Here we search 11 crystals of space group I-42m for a formation energy of -0.59 eV/atom within 0.10 eV/atom. We run PBEsol calculations in Quantum ESPRESSO, one candidate after the other. Before starting, it helps to look at what is already known. The volume per atom of each candidate has been calculated before and is given below.

```
candidate    volume per atom (Å³)
BaAl2SnO6                  10.951
BaAl2PbO6                  11.181
La4Mn3FeSi4                19.625
CaCu2SiTe4                 28.868
BaSc2HfO6                  12.637
BaZrAl2O6                  10.636
La4FeCo3Si4                19.054
Na2SrSiS4                  23.031
Cu2HgSiTe4                 27.527
HfCoCu2Se4                 21.606
Hf3TiO8                    10.751
```

We can use what is known about crystals of space group I-42m. In earlier results, those with a larger volume per atom mostly had a higher formation energy, and we choose the next candidate accordingly.

Our first calculation is for BaAl2SnO6, with a result of -2.44 eV/atom. Since we are below the target, we move to a larger volume per atom. The candidate is HfCoCu2Se4 (21.606 Å³), and it gives -0.37 eV/atom. Fitting a straight line through the last two points, we aim for a volume per atom of about 20.474 Å³. That leads us to La4Mn3FeSi4 (19.625 Å³), which gives -0.53 eV/atom. That is within the tolerance, so this crystal is the one we wanted.